Among 10 crystals of space group P1, the one with a band gap of 6.265 eV, within 0.200 eV, was sought by calculating one candidate after another with r2SCAN in VASP 6.6.1. Before these calculations, all structures were relaxed with PBEsol.

Each candidate's mean atomic mass, available before the search, appears in the table below.

```
candidate	mean atomic mass (u)
ZrHf2TiO8	52.0
SiO2	20.0
Ba4SiGe3O12	49.4
Zr3HfO8	48.3
Si3GeSnC	47.9
BaSrCd2As4O14	44.2
Fe4Sb3AsS4	66.0
CdGeAsP	72.7
GaIn3Te3S	103.6
ZrSiGeSnO8	36.6
```

Since earlier results for crystals of space group P1 mostly pair a higher mean atomic mass with a smaller band gap, candidates were chosen with this in mind.

The search begins with Ba4SiGe3O12, which gives a band gap of 4.345 eV.

Since the result lies below the target, the next candidate has a lower mean atomic mass. It is ZrSiGeSnO8, at 36.6 u, and it gives 3.850 eV.

The value for ZrSiGeSnO8 runs counter to the rule of thumb and moves away from the target, so the mean atomic mass alone does not settle the matter, and the search continues. Being too low, the result leads to SiO2, a candidate with a lower mean atomic mass of 20.0 u. Its calculation gives 6.288 eV.

The value is close enough to 6.265 eV to identify this crystal as the one sought, after three runs.